Adjusting the biaxial strain in the (0001) plane until ZrHfS4 (P-3m1) has the required density

The question is which biaxial strain in the (0001) plane gives ZrHfS4 (P-3m1) a density of 5.20 g/cm³, to within 0.02 g/cm³. I answered it with PBE+D3(BJ) calculations in VASP. Runs are only available at -2.4, -1.2, 0, +1.2 and +2.4 %.

I started at 0 % and got 5.09 g/cm³. Since stretching a crystal usually lowers its density and the value so far is too low, -1.2 % is the next setting to try. It gives 5.19 g/cm³. That is close enough, so the search stops after two runs.